Screening crystals of space group Pm-3m for a given longitudinal speed of sound

The aim is to find which of 14 crystals of space group Pm-3m has a longitudinal speed of sound of 8.233 km/s, within 0.200 km/s. The longitudinal speed of sound is calculated for one candidate at a time, with r2SCAN in VASP.

The mean atomic mass of each candidate is already known and listed below.

\begin{tabular}{lr}
\hline
candidate & mean atomic mass (u) \\
\hline
Sc3AlC & 34.77 \\
Sr3MgO4 & 43.90 \\
Ca3AsBr3 & 62.12 \\
K3SF & 33.67 \\
Sr3BiN & 97.17 \\
Sc3InN & 52.74 \\
SrMg3O4 & 28.07 \\
CaPb3F8 & 67.81 \\
Sc3TlC & 70.25 \\
Sn3PbSe4 & 109.90 \\
TiAl3N4 & 23.11 \\
Sc3AlO & 35.57 \\
Pt4SeS3 & 119.43 \\
NbV3C4 & 36.72 \\
\hline
\end{tabular}

For crystals of space group Pm-3m, earlier results link mean atomic mass and longitudinal speed of sound. Those with a higher mean atomic mass mostly have a lower longitudinal speed of sound. This relation guides the choice. The first calculation is for Pt4SeS3. It yields a longitudinal speed of sound of 4.206 km/s. Since the result is too low, CaPb3F8 is chosen next for its lower mean atomic mass of 67.81 u. It yields 4.142 km/s. The result for CaPb3F8 moved away from the target, against the rule of thumb. The mean atomic mass is therefore not all that counts. A result that is too low calls for a lower mean atomic mass. The candidate TiAl3N4 has 23.11 u. It yields 11.277 km/s. A straight line through the last two results puts the target at a mean atomic mass of about 42.18 u. Of the crystals left, Sr3MgO4 comes nearest (43.90 u) and gives 6.415 km/s. Line through the last two results: mean atomic mass ≈ 36.13 u. Nearest candidate left is Sc3AlO at 35.57 u. It gives 7.559 km/s. A straight line through the last two points indicates a mean atomic mass of about 30.66 u, and SrMg3O4, whose mean atomic mass of 28.07 u is the nearest among the rest, returns 8.132 km/s. With this result, the target of 8.233 km/s is met within the tolerance. The crystal sought has thus been found.